Find the thickness of a hydrogen-capped film with (10-10) faces at which SiSn (P-3m1) has a minimum direct gap of 1.417 eV, within 0.050 eV. The runs use HSE06 in VASP. Runs are possible only at 3.7, 7.3, 11 and 14.7 Å.

We begin at 7.3 Å and obtain 1.712 eV. One run above the target fixes no direction, so a second is made at 11 Å, giving 1.426 eV. This lies within the tolerance, so the search ends after two runs.